Using r2SCAN in the unnamed code, candidates from 12 crystals that contain cadmium are calculated one after another until one has a volume per atom of 25.47 Å³, within 0.50 Å³.

Each candidate's mean atomic mass is known beforehand, as listed below.

| candidate | structure | mean atomic mass (u) |
|---|---|---|
| CdGeAs2 | P-4m2 | 83.72 |
| Al2CdAu4 | I-4 | 136.32 |
| CdSe | P6_3mc | 95.69 |
| Cd3HgS4 | I-42m | 83.26 |
| CdBr | rock salt | 96.16 |
| TlCdBr3 | cubic perovskite | 111.30 |
| Cd2SO | P-4m2 | 68.22 |
| Na2GaCd | P6_3/mmc | 57.03 |
| CdS | rock salt | 72.23 |
| Cd2S | P6/mmm | 85.63 |
| Cd3C2 | P-3m1 | 72.25 |
| CaCdF4 | R-3m | 38.08 |

Guide for crystals that contain cadmium, from earlier results: a higher mean atomic mass mostly comes with a larger volume per atom.

The search starts with TlCdBr3, which gives 32.60 Å³. The result exceeds the target, so the search moves to a lower mean atomic mass: Cd3HgS4 (83.26 u) yields 25.55 Å³. This is the crystal that was sought, and the search ends.